# A wanted maximum zone-centre phonon frequency without LO shift among crystals that contain barium

The question is which of 12 crystals that contain barium comes within 20.0 cm⁻¹ of a maximum zone-centre phonon frequency without LO shift of 1616.6 cm⁻¹. Calculations with SevenNet-0 in SevenNet check one candidate at a time.

The mean atomic mass of each candidate, known beforehand, appears below.

| candidate | structure | mean atomic mass (u) |
|---|---|---|
| BaMgCdTeO6 | F-43m | 49.76 |
| BaSrNb2O6 | Fm-3m | 50.68 |
| BaZrTi2O7 | Imma | 39.66 |
| BaSrRu2O6 | P4/mmm | 52.31 |
| Ba3Zr2Te7 | I4/mmm | 123.97 |
| Ba2ZnS3 | P-6 | 72.70 |
| BaZrO3 | I4/mcm | 55.31 |
| BaCaFeH6 | F-43m | 26.59 |
| BaSrZrNbO6 | Pmmm | 50.51 |
| BaTiSO2 | Pm | 49.85 |
| Ba2Sn3PbO9 | P4/mmm | 65.47 |
| Ba3CaNb2O9 | P6_3/mmc | 52.12 |

In crystals that contain barium, a higher mean atomic mass usually comes with a lower maximum zone-centre phonon frequency without LO shift, according to earlier results. The search relies on this. The search begins with Ba3Zr2Te7, whose maximum zone-centre phonon frequency without LO shift is 158.8 cm⁻¹. The result falls short of the target. We move to a lower mean atomic mass and pick BaCaFeH6 (26.59 u), which gives 1626.9 cm⁻¹. This is the crystal sought. The search takes two runs in all.